Among 12 crystals that contain hafnium, we seek one whose band gap is 1.32 eV, to within 0.03 eV. Each candidate is calculated in turn with HSE06@PBE, using GPAW 26.7.0. The structures on which these results rest had been relaxed with r2SCAN+D3(BJ) beforehand. We have at our disposal the mean atomic mass of each candidate, listed in the table below.

```
candidate         mean atomic mass (u)
ZrHf4Se10 (C2/m)                   106
Hf2Se3S (P-3m1)                    104
Zr2HfSe6 (R-3)                      93
HfSeS (R3m)                         97
ZrHfSnSe6 (P3m1)                    96
HfCl4 (P2/c)                        64
Hf3Se5S (R3)                       107
Hf3SeS5 (R3)                        86
Zr2HfS6 (P-3m1)                     61
HfSn2SeS5 (Cm)                      73
HfSeS (P2/m)                        97
HfSeS (P2_1/m)                      97
```

Since earlier results for crystals that contain hafnium show that a higher mean atomic mass mostly accompanies a smaller band gap, we let the mean atomic mass guide the choice.

The first calculation, for HfSeS (P2/m), yields a band gap of 1.36 eV. Too high a value calls for a higher mean atomic mass. The next candidate is Hf2Se3S, at 104 u, and it yields 1.32 eV. This crystal is therefore the one sought, and the search ends here.